Searching crystals of four elements for a given band gap

Target: a band gap of 1.92 eV, with a tolerance of 0.20 eV, from a pool of 13 crystals of four elements. We calculate candidates one by one with HSE06@PBE in GPAW. We used structures already relaxed with r2SCAN and did not relax them again.

Listed below is the known mean atomic mass for each of the candidates.

| candidate | mean atomic mass (u) |
|---|---|
| Ba2LaSbO6 (C2/m) | 63 |
| BaSrZr2O6 (Fm-3m) | 50 |
| HgGeH2O4 (Pmc2_1) | 42 |
| Cd3SiGe2N6 (C2/m) | 50 |
| BaZr2SnO6 (Cmcm) | 53 |
| ZrSiGeO6 (P2) | 32 |
| Ge4SnTe4Se (Cm) | 100 |
| Sr2MgGe2O7 (P-42_1m) | 38 |
| La2LuAlO6 (P-6m2) | 58 |
| RbNaBeF4 (P6_3) | 28 |
| Al3GaB2N6 (P3m1) | 21 |
| AlAgTeS (I2_12_12_1) | 74 |
| ZrSn2Pb3O9 (Amm2) | 73 |

Among crystals of four elements, a higher mean atomic mass has mostly gone with a smaller band gap in earlier results. That guides which candidate we try.

Starting with La2LuAlO6, we get 4.92 eV. Too high, which points to a higher mean atomic mass. Ge4SnTe4Se, at 100 u, gives 0.69 eV. That is too low, so the next pick has a lower mean atomic mass: AlAgTeS, at 74 u. It gives 1.90 eV. That is close enough to 1.92 eV. This crystal is the answer, and the search took three runs.